Among 13 crystals that contain aluminium, a crystal with a formation energy of -1.9027 eV/atom within 0.0600 eV/atom is sought. The formation energy is calculated for one candidate at a time, with PET-MAD-S 1.6+D3(BJ) in UPET 0.3.1.

The volume per atom of each candidate is known from earlier calculations and is listed below.

```
candidate,structure,volume per atom (Å³)
Sc4AlGa2InN8,Cm,10.5
CaLiAlF6,P-31m,11.7
Y6ScAlN8,C2/m,13.4
InAlN2,I-42d,12.6
ZnAlPS,R3m,19.7
Al3Ga2As5,R3m,22.5
Al2AsPSe4S4,P-4,26.3
Sc4AlGaIn2N8,Cm,10.8
YSc2Al2N5,Imm2,10.8
Al3GaPN3,P6_3mc,12.6
ScAlN2,R-3m,9.6
Al5SbAs3P,R3m,23.3
YAlN2,P3m1,14.0
```

A trend is known from earlier results for crystals that contain aluminium: a larger volume per atom mostly goes with a higher formation energy. It is applied here to guide the choice.

The formation energy of Sc4AlGa2InN8, taken first, comes out as -1.3773 eV/atom. With the result too high, ScAlN2 is calculated next, as its volume per atom of 9.6 Å³ is smaller. The value obtained is -1.8805 eV/atom. The target of -1.9027 eV/atom is met, so this is the crystal that was looked for.